# Searching among crystals of three elements for a crystal with a chosen band gap

The aim is to find which of 10 crystals of three elements has a band gap of 2.8 eV, within 0.1 eV, calculating one candidate at a time with mBJ+SOC in VASP 6.6.1. These results rest on structures relaxed earlier with r2SCAN. Each candidate comes with a known mean atomic mass, listed here.

```
candidate                  mean atomic mass (u)
Si2GeSn (P-4m2)                            61.9
Ge2Sb2Te5 (Cm)                            114.1
CsSnI3 (cubic perovskite)                 126.5
Sn3PbSe4 (Pm-3m)                          109.9
BiVO4 (I4_1/amd)                           54.0
Ge2Sb2S5 (Cm)                              61.0
SnPbSe2 (P4/mmm)                          121.0
RbSnI3 (cubic perovskite)                 117.0
KSnI3 (cubic perovskite)                  107.7
In2AsP (P-4m2)                             83.9
```

For crystals of three elements, earlier results indicate that band gap mostly falls where mean atomic mass is higher. The search uses this to pick candidates.

For the first candidate, Sn3PbSe4, the band gap comes out at 0.0 eV. Too low. Next is BiVO4, whose mean atomic mass of 54.0 u is lower, with a result of 2.8 eV. With this result the crystal that was looked for has been found.